### Finding a target density among crystals of space group I4/mcm

I looked among 10 crystals of space group I4/mcm for a density of 7.7 g/cm³, within 0.2 g/cm³. The density was calculated for one candidate after another, with MACE-MPA-0 in MACE.

I already had the mean atomic mass for each candidate, as given below.

```
candidate  mean atomic mass (u)
GaBiO3                       65
GaSe                         74
MgZrO3                       33
CaOsO3                       56
GaS                          51
HfPbO3                       87
Ba4NaBi3O                   135
GaTe                         99
SrSbNO2                      51
TaSb2                       141
```

I relied on a trend seen in earlier results for crystals of space group I4/mcm: where the mean atomic mass is higher, the density is mostly higher as well.

The first candidate is GaBiO3, and its density comes out as 9.1 g/cm³. The result lies above the target, so the next candidate was GaS, with a lower mean atomic mass of 51 u. Its result is 3.9 g/cm³. The linear estimate from the last two results is a mean atomic mass of about 61 u. Among the remaining crystals, CaOsO3 with 56 u is nearest, and its result is 7.7 g/cm³. This is the crystal sought, with a value that matches 7.7 g/cm³ within the tolerance.